Here the task was to find, among 10 films that contain potassium, a crystal with an ionisation energy of 3.28 eV (tolerance 0.20 eV). We worked through them one by one with PBE calculations in GPAW. From earlier calculations we already had the band gap of each candidate, listed below.

| candidate | crystal structure | film | band gap (eV) |
|---|---|---|---|
| KCdCl3(010) | Pnma | 8.1 Å | 3.658 |
| KLaTi2O6(100) | I-42m | 11.1 Å | 2.410 |
| RbKY2F8(11-20) | – | 8 Å, Rb at the surface | 6.375 |
| K4NaCl5(100) | C2/m | 12.8 Å | 3.720 |
| K2Sn2SbAs(11-20) | P3m1 | 6.5 Å | 0.545 |
| KTlI2(110) | P4/mmm | 15.3 Å | 2.450 |
| KNaGeF6(110) | F-43m | 8.8 Å | 5.294 |
| KBH4(110) | F-43m | 9.5 Å | 5.292 |
| KH(001) | – | 11 Å, K at the surface | 3.052 |
| KTiS2(11-20) | R-3m | 3.7 Å | 0.340 |

Among films that contain potassium, earlier results showed a larger band gap mostly going with a higher ionisation energy, and that guided which candidate we picked.

We started with RbKY2F8(11-20), which gave 7.53 eV. It was too high, so we went for a crystal with a smaller band gap. That was KLaTi2O6(100), at 2.410 eV, and it came out at 5.95 eV. With the result above the target, we chose KTiS2(11-20), which had a smaller band gap at 0.340 eV, and got 3.37 eV. So this crystal was the one, and the search ended.